**Searching crystals that contain carbon for a target band gap**

The task is to find, among 9 crystals that contain carbon, one with a band gap of 6.8 eV ± 0.2 eV. Candidates are calculated one by one with evGW0@r2SCAN in VASP. The crystal structures used here were relaxed beforehand with HSE06.

Known beforehand is the mean atomic mass of every candidate:

| candidate | structure | mean atomic mass (u) |
|---|---|---|
| ZrHf2SiC4 | P3m1 | 66 |
| SiC | P6_3mc | 20 |
| MgCN2 | R-3m | 16 |
| MgZnC2N4 | P2/m | 21 |
| ZnCN2 | R-3m | 26 |
| Mg3ZnC4N8 | R-3m | 19 |
| Mg2C | antifluorite | 20 |
| MgZn3C4N8 | R-3m | 24 |
| SiC2N4 | Pn-3m | 15 |

Earlier results for crystals that contain carbon show that a higher mean atomic mass mostly goes with a smaller band gap. This guides the choice among the candidates.

The search starts with MgZnC2N4. The result is 4.4 eV.

That is too low. The next candidate has a lower mean atomic mass. It is MgCN2, at 16 u, and it gives 6.7 eV.

This crystal is the one sought. No further candidates need checking.